For InS (single layer), the strain along a shortest lattice vector under uniaxial stress that gives a minimum direct gap of 2.338 eV, within 0.020 eV, is sought with r2SCAN calculations in GPAW. The structures used here were relaxed with PBEsol in advance. Runs can be made at -2.4, -1.2, 0, +1.2 and +2.4 % and at no other settings.

A first calculation at 0 % yields 2.462 eV. One run cannot tell which way lowers the value. A run at -1.2 % gives 2.536 eV.

A straight line through the last two runs reaches the target at about +2.0 %. The nearest available setting, +2.4 %, gives 2.302 eV. The results at 0 % and +2.4 % bracket the target. At +1.2 %, between them, the result is 2.385 eV. No setting meets the target of 2.338 eV. It lies between the results of the neighbouring settings +1.2 % and +2.4 %, but neither is within tolerance. The closest is +2.4 %, at 2.302 eV. A straight line between the two results reaches the target at about +1.9 %.